To find out which pressure brought the density of YCoIr4 (Cmmm) to 16.42 g/cm³ (within 0.03 g/cm³), I did a series of calculations in CP2K with PBEsol. The set of settings open to calculation was 0, 2.5, 5 and 10 GPa, and nothing else.

My first run was at 0 GPa. It gave 15.81 g/cm³. The result so far was too low, and pressure raises the density. That pointed to 2.5 GPa as the next setting, which gave 15.97 g/cm³. A straight line through the last two runs reached the target at about 9.5 GPa. The nearest available setting was 10 GPa, which gave 16.41 g/cm³. The result was within the tolerance, which ended the search after three runs.

Here are all the runs described above, in the order I ran them:

| pressure (GPa) | density (g/cm³) |
|---|---|
| 0 | 15.81 |
| 2.5 | 15.97 |
| 10 | 16.41 |